### Crystals that contain selenium: screening by density of states at the Fermi level

The aim is to find which of 10 crystals that contain selenium has a density of states at the Fermi level of 1.360 states/eV per atom, within 0.030 states/eV per atom. The density of states at the Fermi level is calculated for one candidate at a time with LDA in the unnamed plane-wave code.

The table below lists the volume per atom of each candidate as obtained in earlier calculations.

| candidate | volume per atom (Å³) |
|---|---|
| Ta2SeO3 (P3m1) | 13.815 |
| GaBiTeSe2 (R3m) | 25.053 |
| GaAsTeSe2 (R3m) | 22.543 |
| TiVPb2Se6 (Pmm2) | 24.651 |
| GaInTeSe2 (R3m) | 23.888 |
| NbPtSe2S2 (P2/m) | 19.908 |
| Ta2SeS3 (P3m1) | 18.490 |
| Ta2Te3Se (P3m1) | 23.719 |
| CoSb6Se2 (P-62m) | 23.068 |
| ScGaTeSe2 (R3m) | 22.892 |

Earlier results for crystals that contain selenium show that a larger volume per atom mostly goes with a lower density of states at the Fermi level. This tendency guided the choice of candidates.

ScGaTeSe2 is calculated first and gives 0.374 states/eV per atom.

To raise the result, a candidate with a smaller volume per atom is selected: Ta2SeS3 (18.490 Å³), giving 0.790 states/eV per atom.

This result is too low, so a crystal with a smaller volume per atom is taken next: Ta2SeO3, with 13.815 Å³. It gives 1.345 states/eV per atom.

As the result lies within the tolerance, the search ended with this crystal.